Calculations with MACE-MPA-0 in MACE are used to determine the biaxial strain in the (001) plane at which the volume per atom of TiMoS3 (P2_1/m) equals 16.98 Å³, within a tolerance of 0.03 Å³. Runs are available at -2.25, -1.5, -0.75 and 0 % and at no other settings.

The first run, at -1.5 %, gives 16.63 Å³.

The value obtained so far is too low. Since stretching a crystal usually gives it more volume, the next run uses 0 %, which gives 16.98 Å³. This agrees with the target of 16.98 Å³ within the tolerance, which concludes the search after two runs.